The biaxial strain in the (0001) plane that brings Ti2Si3C5 (R3m) to a chosen density

Which biaxial strain in the (0001) plane puts the density of Ti2Si3C5 (R3m) at 3.286 g/cm³, allowing 0.010 g/cm³ either way? Runs with MACE-MPA-0 in MACE provide the answer. The calculations could be run only at -1.5, 0, +1.5 and +3 %.

The first run, at 0 %, gives 3.419 g/cm³. A known effect guides the next step: stretching a crystal usually lowers its density. The value so far is too high. So the search moves to +3 %. That run gives 3.287 g/cm³. That is within the tolerance, so the search ends here.